### Setting the density of W3Mo2N5 (P-6m2) through the strain along [11-20] under uniaxial stress

Using PET-MAD-S 1.6 in UPET, I looked for the strain along [11-20] under uniaxial stress that brings the density of W3Mo2N5 (P-6m2) to 13.255 g/cm³, to within 0.007 g/cm³. I should say that runs are possible at -0.8, 0, +0.8 and +1.6 % and at nothing in between.

The first setting tried was 0 %, and it gave 13.352 g/cm³.

Up to now the value is too high. It is known that stretching a crystal usually lowers its density. Following that, the search moves on to +1.6 %, where the result is 13.258 g/cm³. This result is close enough to 13.255 g/cm³, so no further runs are needed. The search took two runs in total.